You wanted to know at which shear strain between [11-20] and [0001] PtS2 (CdI2 type) has a minimum direct gap of 1.229 eV, to within 0.010 eV. I ran TASK in VASP 6.6.1 at several settings to find out. These calculations start from structures that had already been relaxed with HSE06+D3. The setup allows runs at 0, +2.25, +4.5 and +6.75 %, but not at any other setting.

At 0 %, the first result was 1.362 eV.

After the first result came back too high at an end of the range, the search could only go one way. +2.25 % was next in line and returned 1.296 eV.

Going by a straight line through the last two points, about +4.5 % should hit the target. The nearest setting, +4.5 %, gave 1.229 eV.

Since that falls inside the tolerance, no further runs were needed. In total it took three runs.